**Search over pressure for a chosen Fermi velocity of TiTaCN (R3m)**

Calculations with PBEsol in SIESTA are used to find the pressure at which TiTaCN (R3m) has a Fermi velocity of 7.147 ×10⁵ m/s, within 0.008 ×10⁵ m/s. The crystal structures were relaxed beforehand with a different method, LDA. Calculations can be performed at 0, 2, 4 and 6 GPa only.

Starting at 4 GPa, the run returns 7.204 ×10⁵ m/s. Too high, but a single run cannot show which way to move. The second run, at 2 GPa, yields 7.147 ×10⁵ m/s. The target of 7.147 ×10⁵ m/s is met within the tolerance after two runs.